Matching the lattice parameter a of Ta2N (P-31m) to a target value through the share of N replaced by C

For Ta2N (P-31m), the share of N replaced by C giving a lattice parameter a of 5.365 Å (within 0.007 Å) is determined by a series of PBE runs in the unnamed plane-wave code. No settings other than 0, 33.3, 66.7 and 100 % were considered in the runs.

At 0 %, the first run yields 5.314 Å. The first run was made at the extreme setting and gave a value that is too low, so only settings on one side remain. The next run, at 33.3 %, gives 5.345 Å. A straight line through the last two runs reaches the target at about 55 %. The nearest available setting, 66.7 %, gives 5.380 Å. No available setting gives a value within the tolerance. The target of 5.365 Å lies between the results for 33.3 % and 66.7 %, which are neighbours. Of these, 66.7 % is closer, at 5.380 Å, and a linear estimate places the target at about 52 %.